# Screening crystals of four elements for a target band gap

This memo covers a search through 12 crystals of four elements for a band gap of 1.84 eV, with a tolerance of 0.10 eV. I run PBEsol calculations in the unnamed code on one candidate at a time. The candidates and their formation energies, taken from earlier calculations, are listed below.

| candidate | structure | formation energy (eV/atom) |
|---|---|---|
| AlB5As2P4 | Cm | -0.1760 |
| Cr4InAuTe8 | F-43m | -0.1430 |
| NbIn2SbO8 | Cm | -1.8425 |
| SrCaHf2O6 | P4/mmm | -3.3131 |
| NbMnInCo | F-43m | 0.0031 |
| YIn2Cu3O6 | C2/m | -1.5513 |
| AlGaAg2S4 | Aem2 | -0.5901 |
| LaLu3Zr4O14 | R-3m | -3.4869 |
| AlGa3P2N2 | I4/mmm | 0.1439 |
| WMo2TeO12 | P4 | -1.7208 |
| In4As2PN | R3m | 0.0066 |
| In2BSb2As | Imm2 | 0.2124 |

Earlier results for crystals of four elements show that those with a higher formation energy mostly have a smaller band gap. This relation guides the choice among the candidates.

First run: NbMnInCo, giving 0.00 eV.

Below the target, so next comes NbIn2SbO8, whose formation energy is lower at -1.8425 eV/atom. It gives 1.88 eV.

This is the crystal I was looking for, so the search ends here.